We searched for the strain along [001] under uniaxial stress that brought the mean nearest-neighbour distance of Cu3Au (Cu3Au type) to 2.6115 Å, within 0.0010 Å, using AM05 calculations in SIESTA 5.4.2. Calculations were possible only at 0, +1, +2 and +3 %, so the search was restricted to these settings.

At 0 %, the first calculation gave 2.6206 Å. The opening run sat at one end of the range of settings, and its result was too high. That left settings on one side only, and the run at +2 % that followed gave 2.6040 Å. Drawing a straight line through the last two results gave about +1.1 % for the target. The run at +1 %, the nearest possible setting, gave 2.6115 Å. This met the requirement, and no further runs were made.

The table below lists all runs described above, in the order in which they were made.

| strain (%) | mean nearest-neighbour distance (Å) |
|---|---|
| 0 | 2.6206 |
| 2 | 2.6040 |
| 1 | 2.6115 |